BaPb3 (R-3m): strain along [0001] under uniaxial stress required for a target volume per atom

The strain along [0001] under uniaxial stress is sought at which BaPb3 (R-3m) has a volume per atom of 34.717 Å³, within 0.020 Å³, using calculations with r2SCAN in VASP. No settings other than 0, +0.75, +1.5 and +2.25 % were accessible to the calculations.

The search starts at 0 %, which gives 34.322 Å³.

Since stretching a crystal usually gives it more volume and the present value is too low, +0.75 % is the natural next setting. It yields 34.434 Å³.

A straight line through the last two runs reaches the target at about +2.65 %. The nearest available setting, +2.25 %, gives 34.723 Å³.

This is close enough to the target, and three runs suffice.